At which pressure does the minimum direct gap of GaInO3 (C2/m) reach 1.536 eV, within 0.010 eV? PBEsol calculations in Quantum ESPRESSO are used to find out. Runs are available only at 0, 2, 4, 6 and 8 GPa.

We begin at 0 GPa and obtain 1.421 eV. The starting run, at the edge of the range, returned a value below the target. This leaves settings on a single side. The run with 2 GPa follows and yields 1.478 eV.

From the last two runs, a straight line places the target at roughly 4.0 GPa, so the nearest available setting, 4 GPa, is run next and gives 1.533 eV. This meets the target of 1.536 eV within the allowed deviation. No further runs are needed.

The following table gives every run in the sequence in which it was carried out.

```
pressure (GPa)  minimum direct gap (eV)
0                                 1.421
2                                 1.478
4                                 1.533
```